### A target surface energy among films that contain aluminium

The aim of this search is to find which of 11 films that contain aluminium has a surface energy of 1.945 J/m², within 0.050 J/m². The surface energy is calculated with PBE in VASP for one candidate at a time.

The following table collects the mean nearest-neighbour distance of every candidate, taken from earlier calculations.

```
candidate,crystal structure,film,mean nearest-neighbour distance (Å)
Al2Ga3P5(11-20),R3m,7.8 Å,2.3532
Al2CoNi(110),Pmm2,8.7 Å,2.4201
Sc2AlIn2N5(010),Imm2,9.2 Å,2.1837
AlSb(10-10),wurtzite,11.4 Å,2.6658
Sc2Al2InN5(110),C2/m,5.9 Å,1.9299
Al3Ga2Sb3As2(010),Cm,8.5 Å,2.5566
AlGaIn2Sb4(010),Cm,4.5 Å,2.7017
AlGa3AsP3(010),Cm,9.8 Å,2.3752
AlGaSbAs(11-20),P3m1,8.5 Å,2.5177
Al2NiAg(11-20),R3m,7.1 Å,2.5276
LiAlO2(11-20),R-3m,8.5 Å,1.8882
```

Earlier results suggest a useful rule for films that contain aluminium: where the mean nearest-neighbour distance is larger, the surface energy is mostly lower. The search followed this rule in choosing candidates. Starting with AlGa3AsP3(010), the calculated surface energy is 0.723 J/m². This is too low, so a crystal with a smaller mean nearest-neighbour distance is tried next: LiAlO2(11-20), whose mean nearest-neighbour distance is 1.8882 Å. It gives 1.960 J/m². The search is complete with LiAlO2(11-20), which reaches 1.960 J/m² and so meets the target of 1.945 J/m² after two runs.